11 crystals that contain nitrogen are candidates. Target minimum direct gap: 2.294 eV, within 0.100 eV. Each is calculated in turn with PBE0@PBE in GPAW 26.7.0. Geometries come from an earlier relaxation with LDA.

Mean atomic mass is known for all candidates and listed here:

| candidate | structure | mean atomic mass (u) |
|---|---|---|
| Ga3AlN4 | Cm | 37 |
| Al2GaInN4 | I-4 | 37 |
| Ge3N4 | I-43d | 39 |
| Ge3N4 | P31c | 39 |
| Sn3N4 | P6_3/m | 59 |
| GaAlN2 | P3m1 | 31 |
| GaAlN2 | R3m | 31 |
| Si3N4 | P31c | 20 |
| Ga2InN3 | P3m1 | 49 |
| YAlN2 | P-6m2 | 36 |
| InAlN2 | R3m | 42 |

Earlier results for crystals that contain nitrogen show that those with a higher mean atomic mass mostly have a smaller minimum direct gap. This guides the choice.

The first candidate, Al2GaInN4, gives 4.114 eV. To bring the result down, Ga2InN3 was tried, having a higher mean atomic mass of 49 u. It gives 2.317 eV. That meets the target. The search ends with this crystal after two runs.